Using PBEsol in VASP, we look for the share of F replaced by H at which the maximum zone-centre vibration frequency of MgF2 (rutile) comes to 1462 cm⁻¹, with a tolerance of 6 cm⁻¹. Our runs are limited to the settings 0, 37.5, 62.5, 75 and 100 %.

The first run, at 62.5 %, gives 1446 cm⁻¹. We are below the target but cannot yet tell which way to go, so we run at 100 % as well. This gives 1485 cm⁻¹. A straight line through the last two runs reaches the target at about 78 %. The nearest available setting is 75 %, which gives 1461 cm⁻¹. The search stops here, with three runs in total, because this value matches 1462 cm⁻¹ closely enough.